**Setting biaxial strain in the (110) plane to reach a given mean nearest-neighbour distance in BaSrHf2O6 (P4/mmm)**

Target: mean nearest-neighbour distance of BaSrHf2O6 (P4/mmm) at 2.242 Å ± 0.002 Å. Variable: biaxial strain in the (110) plane. Method PBEsol, program VASP 6.6.1. Runs are available only at -3, -1.5, 0, +1.5 and +3 %.

Initial setting 0 %, result 2.224 Å.
The result is too low, and stretching a crystal usually moves its atoms apart. That points to +3 %, which was run next and gives 2.241 Å.
The result is close enough to 2.242 Å. Search ends.